Which of 13 films with (100) faces that contain tin has a surface energy of 0.93 J/m², within 0.04 J/m²? The surface energy is calculated for one candidate at a time, with PET-MAD-S 1.6 in UPET 0.3.1. The table below shows the mean nearest-neighbour distance for each candidate. The values come from earlier calculations.

| candidate | crystal structure | film | mean nearest-neighbour distance (Å) |
|---|---|---|---|
| ZnSnN2(100) | Pca2_1 | 8.9 Å | 1.97 |
| Ag2PdSn(100) | Pmn2_1 | 7.0 Å | 2.81 |
| LaPdRuSn2(100) | I-4m2 | 4.5 Å | 2.55 |
| Si4SnC(100) | Imm2 | 5.4 Å | 2.12 |
| Sr2TiSnO6(100) | I4/m | 5.7 Å | 2.01 |
| Cu2AgSn(100) | Pmmn | 8.8 Å | 2.62 |
| Li2Sn5(100) | P4/mbm | 15.3 Å | 2.99 |
| SrSnP(100) | P4/nmm | 6.5 Å | 2.63 |
| Si2GeSnC2(100) | I-4m2 | 5.2 Å | 2.00 |
| SnPb2Se3(100) | Immm | 10.7 Å | 2.92 |
| Cu3Sn(100) | Pmmn | 4.3 Å | 2.58 |
| CuAu3Sn4(100) | C2/m | 5.4 Å | 2.66 |
| RuSn2(100) | I4/mcm | 9.5 Å | 2.67 |

Among films with (100) faces that contain tin, a larger mean nearest-neighbour distance mostly goes with a lower surface energy. This follows from earlier results and guides the search.

1. Si4SnC(100) is the first candidate. It gives 1.05 J/m².
2. This is too high, so the next candidate has a larger mean nearest-neighbour distance: LaPdRuSn2(100), with 2.55 Å. It gives 0.94 J/m².

The target of 0.93 J/m² is met by LaPdRuSn2(100), with 0.94 J/m², after two runs.